### A search over biaxial strain in the (110) plane for a chosen volume per atom of ZrO2 (P4_2/nmc)

To find the biaxial strain in the (110) plane at which ZrO2 (P4_2/nmc) had a volume per atom of 11.431 Å³, within 0.040 Å³, a series of PBEsol calculations was run in VASP 6.6.1. Runs could be performed only at -2, -1, 0, +1 and +2 %.

Starting at 0 %, the first result was 11.099 Å³. At this stage the result was too low. It is known that stretching a crystal usually gives it more volume, so the search moved to +1 %. There the value was 11.274 Å³. Drawing a straight line through the last two results placed the target near +1.9 %. The closest setting available was +2 %, and it gave 11.450 Å³. That value was close enough to 11.431 Å³, and no further runs were made. In total the search took three runs.